Adjusting the strain along [0001] under uniaxial stress to reach a required minimum direct gap of Ga3AlN4 (P3m1)

The question is at which strain along [0001] under uniaxial stress the minimum direct gap of Ga3AlN4 (P3m1) reaches 3.420 eV, within 0.020 eV. This is answered by calculations with HSE06@PBE in GPAW 26.7.0. The crystal structures had been relaxed beforehand with r2SCAN, a different method from the one used here. Only a fixed set of settings can be used for the runs, namely -1.6, -0.8, 0, +0.8 and +1.6 %.

At 0 %, a value of 3.580 eV is obtained. This is too high, and from one run the direction to go is not known, so a second run is made at +0.8 %. It gives 3.504 eV.

The linear estimate based on the last two points is about +1.68 %. Since +1.6 % is the nearest setting that can be used, it was run next and yields 3.420 eV. The target of 3.420 eV is thus met within tolerance, and the search stops here.